# Search over share of P replaced by C for a target density of states near the Fermi level in TaNbP2 (Pmm2)

Calculations with PBE in GPAW determine at which share of P replaced by C the density of states near the Fermi level of TaNbP2 (Pmm2) comes to 0.724 states/eV per atom within 0.010 states/eV per atom. The available settings are limited to 0, 62.5, 87.5 and 100 %.

A first run at 62.5 % gives a value of 0.656 states/eV per atom. This is too low, and a single run does not show which way to go, so we add a run at 0 %. It gives 0.246 states/eV per atom. The last step went the wrong way, so we move to 87.5 %, on the other side. This gives 0.686 states/eV per atom. The last two runs define a straight line that meets the target at about 95 %. We therefore calculate at 100 %, the nearest option, which gives 0.759 states/eV per atom. The target of 0.724 states/eV per atom falls between the results of the adjacent settings 87.5 % and 100 %. Both miss the tolerance, so the search finds no suitable setting. The best of the two is 100 %, which gives 0.759 states/eV per atom, and a straight line between the results meets the target at about 94 %.